### Value of the biaxial strain in its plane for a chosen minimum direct gap in Tl2O (single layer)

The minimum direct gap of Tl2O (single layer) should reach 1.236 eV, within 0.020 eV. The biaxial strain in its plane needed for this is found from HSE06@PBE calculations in GPAW. Structural relaxation preceded these calculations and used r2SCAN. Calculations are available only at the following settings: -3, -1.5, 0, +1.5 and +3 %.

The search begins at 0 %, with a result of 1.486 eV. A second run is needed to find the direction, since the value is too high. At +3 % it gives 1.672 eV. The last two runs, joined by a straight line, meet the target at about -4.0 %. The run at -3 %, the nearest available, gives 1.245 eV. With this value inside the tolerance, the search is complete after three runs.